**Dependence of the mean nearest-neighbour distance of Mg2NCl (R-3m) on the shear strain between [11-20] and [1-100]**

For Mg2NCl (R-3m), the shear strain between [11-20] and [1-100] is varied until the calculated mean nearest-neighbour distance equals 2.2931 Å within 0.0020 Å. All runs use PET-OMAD-S in UPET 0.3.1. Calculations are available only at the settings 0, +1.5, +3 and +4.5 %.

The initial run is made at +4.5 % and gives 2.2629 Å.

The result of the first run, made at an end of the range, is too low. Only settings on one side are left, and +1.5 % comes next, giving 2.2835 Å.

A linear estimate from the last two results places the target near +0.1 %. The closest setting that can be used is 0 %, and it yields 2.2940 Å.

Since this value is within the tolerance of the target value, no further runs are needed.

The table below lists all runs described above, in the order in which they were carried out.

| strain (%) | mean nearest-neighbour distance (Å) |
|---|---|
| 4.5 | 2.2629 |
| 1.5 | 2.2835 |
| 0 | 2.2940 |